### Finding a crystal among crystals of two elements that has the wanted minimum direct gap

We looked for a crystal with a minimum direct gap of 6.5 eV, give or take 0.2 eV, among 11 crystals of two elements. Candidates were calculated one by one with LDA (VWN) in FLEUR MaX-R8.1. The structures used here come from an earlier relaxation with PBE.

The mean atomic mass is already known for every candidate and is listed below.

```
candidate          mean atomic mass (u)
CuP2 (P2_1/c)                      41.8
ZrO2 (I4_1/amd)                    41.1
SnC (zinc blende)                  65.4
ScF3 (ReO3 type)                   25.5
SnO2 (rutile)                      50.2
GaN (wurtzite)                     41.9
SnO2 (I4_1/amd)                    50.2
ZnO (rock salt)                    40.7
GaF3 (R-3c)                        31.7
ZnTe (wurtzite)                    96.5
GaP (zinc blende)                  50.3
```

The choice is guided by earlier results for crystals of two elements, where the minimum direct gap is mostly smaller when the mean atomic mass is higher.

The search begins with SnC, at 0.6 eV. The result is below the target, so the next candidate should have a lower mean atomic mass. ScF3, with 25.5 u, comes out at 6.5 eV. This is the crystal the search was after, found after two runs.